We want the band gap of CdTe (wurtzite) to be 1.975 eV, within 0.030 eV. The question is which thickness of a film with (10-10) faces gives this. Calculations with HSE06 in the unnamed plane-wave code answer it. Before these calculations, the structures had been relaxed with PBE. The allowed settings are 4, 8.1, 12.1 and 16.2 Å. We cannot run a calculation at any other setting.

The first run is at 8.1 Å. It gives 2.134 eV.

The value is above the target. We do not yet know the direction. A second run at 16.2 Å gives 1.852 eV.

The target lies between the results at 8.1 Å and 16.2 Å. So the next run is at 12.1 Å, between the two. It gives 1.968 eV.

This is within the tolerance, so the search ends.